### Finding, among crystals that contain iodine, a crystal that meets a required band gap

The task is to find one of 11 crystals that contain iodine whose band gap is 1.68 eV, within 0.10 eV. The band gap is obtained from calculations with PBE+D3 in PySCF 2.15.1, made for a single candidate at a time. The geometries on which these values rest were obtained earlier by relaxation with PBE+D3(BJ). For guidance we have the mean atomic mass of each candidate, which is known in advance and given in the following table.

\begin{tabular}{lrr}
\hline
candidate & structure & mean atomic mass (u) \\
\hline
SnPb3I8 & P2/m & 146 \\
BaI2 & CdI2 type & 130 \\
Li2AlGaI8 & I-42m & 94 \\
Bi2SbAsS4I4 & Pm & 104 \\
BiSbS2I2 & Pmc2\_1 & 108 \\
BiSI & Pnma & 123 \\
LiGaI4 & P-4m2 & 97 \\
BiAsS2I2 & Pmc2\_1 & 100 \\
BaI2 & Pnma & 130 \\
AgI & P4/nmm & 117 \\
CdHgI2Br2 & P-4m2 & 121 \\
\hline
\end{tabular}

The candidates are chosen with a rule drawn from earlier results for crystals that contain iodine, in which those with a higher mean atomic mass have mostly shown a larger band gap.

1. For the first candidate, BiAsS2I2, the band gap is found to be 1.35 eV.
2. Being too low, this points towards a higher mean atomic mass. The candidate Bi2SbAsS4I4, with a mean atomic mass of 104 u, gives 1.27 eV.
3. That Bi2SbAsS4I4 moves the result away from the target runs against the rule of thumb and indicates that more than the mean atomic mass is involved. The search continues from here. Since the result falls short of the target, we turn to a higher mean atomic mass and take BiSbS2I2, with 108 u, which gives 1.52 eV.
4. A linear estimate through the last two points gives a mean atomic mass of about 111 u for the target. The remaining candidate closest to this is AgI, with 117 u, and the calculation gives 1.25 eV.
5. Contrary to the rule of thumb, AgI takes the result further from the target, which shows that the mean atomic mass is not the only factor at work. We continue the search all the same. Since the result falls short of the target, we turn to a higher mean atomic mass and take BiSI, with 123 u, which gives 1.65 eV.

The value lies within the tolerance, so this is the crystal the search was meant to find.